Sought is a crystal among 12 crystals that contain carbon whose Debye temperature lies within 9.00 K of 693.83 K. Calculations use PBEsol in the unnamed plane-wave code, one candidate after another.

The table gives the known mean atomic mass of the candidates:

```
candidate        mean atomic mass (u)
Ta2W3C5 (P-6m2)                  97.3
HfW2C3 (P-3m1)                   97.0
Ta2WCN2 (P-6m2)                  97.6
HfAlWC (P-6m2)                  100.3
Ta2WCN2 (P3m1)                   97.6
Ti4CN2 (I-4m2)                   33.1
TaNb3C4 (R-3m)                   63.5
Sc2PC2 (I4/mmm)                  29.0
TaNb2C3 (P-3m1)                  67.1
TiVCN (P3m1)                     31.2
ZrNb2CN2 (Imm2)                  52.8
Zr2HfC2N (P3m1)                  66.5
```

Guide for the choice: in earlier results for crystals that contain carbon, the Debye temperature is mostly lower where the mean atomic mass is higher. For Sc2PC2, the first candidate, the calculation gives 762.71 K. The result lies above the target, so ZrNb2CN2, whose mean atomic mass is higher at 52.8 u, is tried. It gives 690.32 K. Here the crystal meets the target of 693.83 K, and no further candidates need checking.